## Search over pressure for a specified maximum zone-centre phonon frequency without LO shift of PbAsO3 (Fm-3m)

Using PBEsol in VASP 6.6.1, runs on PbAsO3 (Fm-3m) are made at several values of pressure until the maximum zone-centre phonon frequency without LO shift comes to 609.90 cm⁻¹, within 2.00 cm⁻¹. Calculations could be carried out only at the following settings: 0, 2, 4 and 8 GPa.

The first run, at 0 GPa, gave 599.70 cm⁻¹.

Since the first run already sat at the end of the range and fell short of the target, the only settings left to test are on the opposite side. Setting 2 GPa was taken next and gave 608.65 cm⁻¹. The target is thus met within the tolerance, and the search concludes.